Our target is a band gap of 4.710 eV for MgSiO3 (C2/c), with a tolerance of 0.020 eV. The setting we vary is the biaxial strain in the (001) plane, and each run uses PW91 in VASP 6.6.1. The available settings are -3, -1.5, 0, +1.5 and +3 %. Calculations at any other setting cannot be requested.

The search begins with a run at −1.5 %, which gives 4.679 eV. The value is too low. With only one run we cannot tell the direction, so we try 0 % next and get 4.609 eV.

The result moved away from the target. A run on the other side, at −3 %, gives 4.765 eV. Since −3 % and −1.5 % are neighbours and their results enclose 4.710 eV without either being within the tolerance, no available setting satisfies the criterion. The closest result, 4.679 eV, comes from −1.5 %. A straight line drawn between the two results meets the target at about −2.0 %.